A step-by-step search among crystals of space group Pm that contain sulfur for a target effective hole mass

The target is an effective hole mass of 0.138 mₑ, with a tolerance of 0.010 mₑ. There are 10 crystals of space group Pm that contain sulfur to choose from. We calculate them one at a time, with GLLB-SC in GPAW 26.7.0. All structures had been relaxed in advance. That relaxation used PBEsol, a different method.

Here is a table of the band gap for all candidates. The values come from earlier calculations.

```
candidate     band gap (eV)
Zn4SeS3                 3.2
Al2In2SeS3              2.5
Zn8Cd2TeSeS8            1.4
Cd3HgSeS3               1.3
Zn3CdSeS3               2.9
Ge4Te3S                 0.4
Pb4SeS3                 0.8
Zn6Cd2TeSeS6            1.4
ZnCdHg2S4               1.2
Cd4SeS3                 2.1
```

For crystals of space group Pm that contain sulfur, a larger band gap mostly goes with a larger effective hole mass. Earlier results show this. It helps us pick the next candidate.

Our first choice is Zn4SeS3. For it we obtain 0.439 mₑ.

The value lies above the target. The next candidate should have a smaller band gap. Cd3HgSeS3 has 1.3 eV, and it gives 0.295 mₑ.

This result is too high. So we pick a crystal with a smaller band gap. We choose Pb4SeS3, whose band gap is 0.8 eV. It gives 0.144 mₑ.

This crystal fits. The search is over.